We ask at which strain along the line at right angles to a shortest lattice vector under uniaxial stress the minimum optical phonon frequency of ZrS2 (single layer) reaches 154.8 cm⁻¹, within 0.8 cm⁻¹, and answer this with PBEsol calculations in GPAW. No settings other than 0, +1.2, +2.4 and +4.8 % were considered in the runs.

At 0 %, the initial run returns 157.2 cm⁻¹.

A value that is too high at the very end of the range leaves only one direction open. The search accordingly moves to +1.2 %, where the result is 154.8 cm⁻¹. This meets the target of 154.8 cm⁻¹ within the tolerance, which concludes the search after two runs.